At which biaxial strain in the (001) plane does Cs2AgSbBr6 (Fm-3m) attain a band gap of 1.034 eV (tolerance 0.010 eV)? This is addressed with r2SCAN calculations performed in GPAW. Calculations are available only at the following settings: -3, -2, -1 and 0 %.

The first run, at -2 %, gives 0.956 eV. Too low. To determine the trend, a second run is made at -1 %, yielding 1.035 eV.

This lies within the tolerance, and the search ends. By interpolation, the setting for a value of exactly 1.034 eV is approximately -1.01 %.